The task is to find, among 10 crystals that contain silicon, one whose mean nearest-neighbour distance is 2.0156 Å to within 0.0400 Å. Each candidate is calculated in turn with PBE in GPAW. Here are the candidates together with their known mean atomic mass.

\begin{tabular}{lrr}
\hline
candidate & structure & mean atomic mass (u) \\
\hline
Si2Sn & C2/m & 58.3 \\
BaScInSi2 & Cmmm & 70.7 \\
ZrV2Si6 & C222 & 40.2 \\
Si5Ge2PbC4 & Pmm2 & 45.1 \\
Si6GeC & P3m1 & 31.6 \\
HfSiO4 & P6\_3mc & 45.1 \\
Fe3Si & Cu3Au type & 48.9 \\
ZnCdSi2O6 & R3 & 33.0 \\
ZrSiGe & Fdd2 & 64.0 \\
SiCO4 & P321 & 17.3 \\
\hline
\end{tabular}

Among crystals that contain silicon, a higher mean atomic mass has mostly gone with a larger mean nearest-neighbour distance in earlier results. This tells us where to look first.

1. The first candidate is ZrSiGe, and its mean nearest-neighbour distance comes out as 2.7056 Å.
2. The result is above the target, so the next candidate should have a lower mean atomic mass. We take ZnCdSi2O6, whose mean atomic mass is 33.0 u, and get 1.8590 Å.
3. The linear estimate gives a mean atomic mass of about 38.7 u. The nearest candidate left is ZrV2Si6, whose mean atomic mass is 40.2 u, and its result is 2.5329 Å.

After three runs, the search ends without a match. The results so far, together with the rule that guided the search, place the wanted crystal at a mean atomic mass between 33.0 u and 40.2 u, but none of the untried candidates falls in that range. The closest result was that of ZnCdSi2O6, at 1.8590 Å.